Among 14 crystals of space group Cmmm, one with a density of 6.5 g/cm³, within 0.2 g/cm³, is sought. The density is calculated for one candidate after another with PBEsol in VASP. Known values of the mean atomic mass are given for all candidates in the following table.

| candidate | mean atomic mass (u) |
|---|---|
| ScTi3N4 | 30.6 |
| HfTiSi2 | 70.6 |
| Co3RuSi8 | 41.9 |
| Ti2Cr2CN3 | 31.7 |
| ZrTi2N3 | 38.2 |
| W2MoS3O6 | 54.7 |
| Fe9Pd2Pt | 75.9 |
| Mn3Ni2Pt | 79.5 |
| Al6Cu2Ru | 43.3 |
| MnWO4 | 50.5 |
| CdAuGe8 | 89.0 |
| MgZnF4 | 27.6 |
| ReW2O9 | 58.2 |
| CdAg7 | 108.4 |

Among crystals of space group Cmmm, a higher density is mostly seen where the mean atomic mass is higher, according to earlier results. This guides the selection.

1. A density of 10.3 g/cm³ is obtained for the first candidate, Mn3Ni2Pt.
2. Since the target has been exceeded, ZrTi2N3 is chosen for its lower mean atomic mass of 38.2 u, and it gives 6.2 g/cm³.
3. With a straight line through the last two results, the target is placed at a mean atomic mass of about 41.2 u. Of the candidates left, Co3RuSi8 is nearest, at 41.9 u, and the result is 5.3 g/cm³.
4. With Co3RuSi8, the search moves away from the target despite the rule of thumb, indicating that the mean atomic mass is not all that counts. Further candidates are considered. As the value is too low, W2MoS3O6 is calculated next, its mean atomic mass being higher at 54.7 u. The result is 5.0 g/cm³.
5. For W2MoS3O6, the value departs from the target against expectation. Evidently more than the mean atomic mass matters, and further candidates are calculated. As the value is too low, HfTiSi2 is calculated next, its mean atomic mass being higher at 70.6 u. The result is 7.5 g/cm³.
6. A straight line through the last two results places the target at a mean atomic mass of about 64.2 u. Of the remaining candidates, ReW2O9 comes nearest (58.2 u) and gives 6.5 g/cm³.

With this result, the search is concluded. This crystal meets the target.